A chosen band gap for Ca3GeS (Imma), reached by varying the strain along [010] under uniaxial stress

We look for the strain along [010] under uniaxial stress that brings the band gap of Ca3GeS (Imma) to 0.82 eV (tolerance 0.01 eV), calculating with r2SCAN in VASP. Calculations can be done at -4.5, -3, -1.5 and 0 % and at no other setting.

Run one is at 0 % and yields 0.91 eV. We started at the end of the range, and the result came out too high. That leaves settings on one side only. Next is -1.5 %, which gives 0.87 eV. The linear estimate from the last two runs is about -3.4 %. The closest available setting is -3 %, and it gives 0.82 eV. This meets the target, and we stop.